## Search of crystals of three elements for a given shear modulus

Which of 10 crystals of three elements has a shear modulus of 60.0 GPa, within 5.0 GPa? Candidates are calculated one by one with rSCAN in GPAW. Earlier calculations supply volume per atom for all candidates, listed below.

| candidate | structure | volume per atom (Å³) |
|---|---|---|
| LiZnAs | half-Heusler | 17.2 |
| LiZnP | half-Heusler | 15.5 |
| YAlN2 | P4/mmm | 12.0 |
| CsLiSe | P4/nmm | 29.3 |
| TiNiSn | half-Heusler | 17.1 |
| RbKTe | half-Heusler | 48.9 |
| NaLiS | half-Heusler | 19.7 |
| Sr3PbO | Pm-3m | 27.7 |
| ScAlN2 | P4/mmm | 10.0 |
| TiPdGe | half-Heusler | 17.2 |

Among crystals of three elements, earlier results link a larger volume per atom to a lower shear modulus in most cases. The search uses this to pick the next candidate.

1. Starting with ScAlN2, the shear modulus comes out as 185.0 GPa.
2. This is too high, so a crystal with a larger volume per atom comes next: CsLiSe, whose volume per atom is 29.3 Å³. It gives 12.5 GPa.
3. Straight-line estimate for volume per atom: 24.0 Å³. Of the remaining crystals, Sr3PbO (27.7 Å³) comes closest. Result 36.0 GPa.
4. This lies below the target. A crystal with a smaller volume per atom is tried next: NaLiS, at 19.7 Å³. The result is 15.1 GPa.
5. NaLiS moves away from the target despite its volume per atom. The rule of thumb is only rough. Result too low. Next candidate LiZnP, volume per atom 15.5 Å³, smaller than before. Result 57.5 GPa.

Match found after five runs: this is the crystal that was sought.